Matching a wanted effective hole mass among crystals of space group C2/m

I had 10 crystals of space group C2/m and wanted one with an effective hole mass of 1.9 mₑ, give or take 0.1 mₑ. Using r2SCAN in VASP, I calculated the effective hole mass for one candidate after another. The table below lists the minimum direct gap for every candidate, taken from earlier calculations.

| candidate | minimum direct gap (eV) |
|---|---|
| Si2GePbO8 | 1.958 |
| Sc3Al2N5 | 1.833 |
| HfTi2SiO8 | 2.256 |
| Y5Al3N8 | 1.519 |
| SiGe3O8 | 3.114 |
| K5Br2Cl3 | 5.274 |
| Li5SbO5 | 4.223 |
| Y2Ti2O7 | 4.436 |
| Mg2Sb2O7 | 3.172 |
| Hf2N2O | 2.694 |

In earlier results for crystals of space group C2/m, a larger minimum direct gap is mostly paired with a larger effective hole mass. I used that pattern to decide which candidate to try.

The search opens with Y5Al3N8, whose effective hole mass turns out to be 0.5 mₑ.

That is too low, so next comes a crystal with a larger minimum direct gap: SiGe3O8, with 3.114 eV. It gives 1.3 mₑ.

By a straight line through the last two points, the target should lie at a minimum direct gap near 4.310 eV. I chose Li5SbO5 (4.223 eV) and got 1.4 mₑ.

Falling short of the target, I turned to a crystal with a larger minimum direct gap, Y2Ti2O7 at 4.436 eV. It gives 1.8 mₑ.

With this, the search is over: this crystal is the one I was after.